Finding the biaxial strain in the (0001) plane at which Ga2In2Se3S (P3m1) reaches a given volume per atom

The volume per atom of Ga2In2Se3S (P3m1) should reach 24.661 Å³, within 0.030 Å³. The biaxial strain in the (0001) plane needed for this is found from LDA calculations in CP2K 2026.2. Calculations are available only at the following settings: -1.5, -1, -0.5 and 0 %.

The search begins at -0.5 %, with a result of 25.017 Å³. The value so far is too high. Since stretching a crystal usually gives it more volume, the next run uses -1 %, which gives 24.846 Å³.

A linear estimate from the last two runs points to about -1.54 %. The closest setting available is -1.5 %, which gives 24.672 Å³. The value falls inside the tolerance around the target, 24.661 Å³, and the search ends.